## Transverse strain of InCuSn2O6 (Pmm2) as a function of strain along [001] under uniaxial stress

Target: a transverse strain of 0.30 % (within 0.04 %) for InCuSn2O6 (Pmm2). The strain along [001] under uniaxial stress is varied and each setting is calculated with PBEsol in the unnamed plane-wave code. The entries for this crystal cover -2.4, -1.2, +1.2 and +2.4 % and no other settings.

First run: +2.4 %, giving -0.36 %. The current result is too low, and a crystal that is stretched in one direction usually shrinks across it. The search therefore moves to -1.2 %. This gives 0.18 %. The last two results, joined by a straight line, point to about -2.0 %. At -2.4 %, the nearest setting, the result is 0.39 %. No available setting meets the target. The neighbouring settings -2.4 % and -1.2 % bracket 0.30 %, yet both results fall outside the tolerance. Setting -2.4 % comes closest with 0.39 %, and linear interpolation places the target near -1.9 %.